Search among crystals that contain nitrogen for a specified value of the Debye temperature

A Debye temperature of 281 K, within 10 K, is sought among 10 crystals that contain nitrogen. For this purpose, the candidates are calculated individually with the unnamed plane-wave code at the r2SCAN+SOC level.

The table below summarizes the mean atomic mass of each candidate, which does not need to be calculated.

| candidate | structure | mean atomic mass (u) |
|---|---|---|
| Sr3BiN | Pm-3m | 97.2 |
| Al4PN3 | P-43m | 22.6 |
| SrTaNO2 | C2/m | 62.9 |
| In4PN3 | P-43m | 66.5 |
| HfN | rock salt | 96.2 |
| SrTaNO2 | Pmc2_1 | 62.9 |
| GaIn3N4 | Pm | 58.8 |
| NbN | rock salt | 53.5 |
| AlIn3N4 | Pm | 53.4 |
| Ga4PN3 | P-43m | 44.0 |

Candidates were chosen with reference to earlier results for crystals that contain nitrogen, which show that a higher mean atomic mass mostly goes with a lower Debye temperature. Starting with SrTaNO2 (C2/m), a value of 523 K is obtained. A crystal with a higher mean atomic mass is required because the result lies above the target. Sr3BiN, with a mean atomic mass of 97.2 u, is calculated next and gives 284 K. As this value lies within the tolerance of the target, the search among the crystals was concluded with this candidate.